# Searching crystals that contain germanium for a wanted minimum direct gap

There are 10 crystals that contain germanium to choose from. We look for one with a minimum direct gap of 3.355 eV, within 0.100 eV. The minimum direct gap is calculated with optB88-vdW in SIESTA, one candidate at a time. The mean nearest-neighbour distance of each candidate was calculated earlier. The next table gives these values.

| candidate | structure | mean nearest-neighbour distance (Å) |
|---|---|---|
| Ca2SiGeN4 | I-4 | 1.957 |
| Si3GeC4 | P3m1 | 1.917 |
| GeC3O8 | C2 | 1.426 |
| Cd2SiGeN4 | I-4 | 1.920 |
| Mg2SiGeN4 | I-4 | 1.875 |
| Al2GeSe | I-42d | 2.499 |
| Hf3GeO8 | Cm | 1.958 |
| Si5Ge7 | C2 | 2.432 |
| Zn2CdGeO4 | Pm | 2.005 |
| Sc2Ge2Se5 | P-3m1 | 2.748 |

The choice is guided by earlier results for crystals that contain germanium. In those, the mean nearest-neighbour distance and the minimum direct gap mostly move in opposite directions. A larger mean nearest-neighbour distance therefore points to a smaller minimum direct gap. The first candidate is Hf3GeO8. Its minimum direct gap comes out as 2.843 eV. This is too low. So we pick a crystal with a smaller mean nearest-neighbour distance: Si3GeC4, with 1.917 Å. It gives 3.384 eV. The value agrees with 3.355 eV within the tolerance. So this crystal is the one we wanted.